Screening crystals that contain indium by band gap

Among 10 crystals that contain indium, find one with a band gap of 1.25 eV to within 0.08 eV. Each candidate needs its own PBEsol calculation in GPAW. The structures were relaxed beforehand with PBE. The mean atomic mass of each candidate is known in advance. Here it is.

| candidate | structure | mean atomic mass (u) |
|---|---|---|
| AlInO3 | R3m | 37.96 |
| BaSrIn4As4 | P-3m1 | 98.39 |
| GaInO3 | P6_3/mmc | 46.51 |
| MgAl10In | C2/m | 34.08 |
| AlIn4As4P | Cm | 81.69 |
| GaIn4As4P | Cm | 85.97 |
| ZnIn2 | I4/mcm | 98.34 |
| Ga3InN4 | P3m1 | 47.50 |
| Sc2AlInO6 | Cm | 32.77 |
| GaIn3O6 | R3 | 51.02 |

For crystals that contain indium, earlier results link mean atomic mass and band gap. Where the mean atomic mass is higher, the band gap is mostly smaller. That steers the search.

ZnIn2 comes first. Its band gap is 0.00 eV. That is too low. So we pick a crystal with a lower mean atomic mass: AlIn4As4P, whose mean atomic mass is 81.69 u. It gives 0.00 eV. The result is below the target. We move to GaIn3O6, with a lower mean atomic mass of 51.02 u. Its result is 1.06 eV. A straight line through the last two results puts the target at a mean atomic mass of about 45.52 u. Of the candidates left, GaInO3 comes nearest, at 46.51 u, and it gave 1.20 eV. This crystal meets the target of 1.25 eV. The search is complete.